A search among crystals that contain magnesium for a wanted value of band gap

The aim was to find, among 9 crystals that contain magnesium, a crystal whose band gap is 1.497 eV to within 0.100 eV. Each candidate was calculated separately using PBEsol0 in VASP. Before these calculations, the structures were relaxed with a different method, PBE. For guidance, the table gives the known mean atomic mass of every candidate.

| candidate | mean atomic mass (u) |
|---|---|
| Mg2HfTiO6 (Fm-3m) | 37 |
| MgHgSe2 (P3m1) | 96 |
| MgHgO2 (P3m1) | 64 |
| MgHfO3 (P4mm) | 50 |
| MgCdSe2 (P3m1) | 74 |
| Mg2VInO6 (Cc) | 31 |
| MgZn2Cd3O6 (Cm) | 49 |
| Mg2TiSiO6 (Cm) | 22 |
| MgZnSe2 (P3m1) | 62 |

For crystals that contain magnesium, previous results indicate that the mean atomic mass and the band gap tend to move in opposite directions: where the mean atomic mass is higher, the band gap is mostly smaller. This informs the order of candidates.

The first candidate is MgZn2Cd3O6, with a calculated band gap of 2.339 eV. That is too high, so the next candidate should have a higher mean atomic mass: MgZnSe2, at 62 u. It gave 3.161 eV. For MgZnSe2, the outcome departed from the target instead of approaching it, indicating that the mean atomic mass is only a rough guide. Since the result is above the target, I chose a crystal with a higher mean atomic mass, namely MgHgSe2 (96 u), which gave 1.585 eV. The result agrees with 1.497 eV, which identifies this crystal as the one sought.